The aim is to find the pressure at which the change in volume per atom of La4InSi4Sn (P4/m) reaches -4.103 %, within 0.300 %. Calculations with PET-OMAD-S in UPET 0.3.1 are used to answer this. Runs can be performed at 1.5, 3, 4.5 and 6 GPa, and at no settings in between.

We start at 1.5 GPa, where the calculation yields -2.271 %. The opening run sat at one end of the available settings, and the value it produced was too high. The remaining candidates all lie on one side, so 3 GPa comes next. Its result is -4.275 %. The value is close enough to the target, and the search ends after two runs.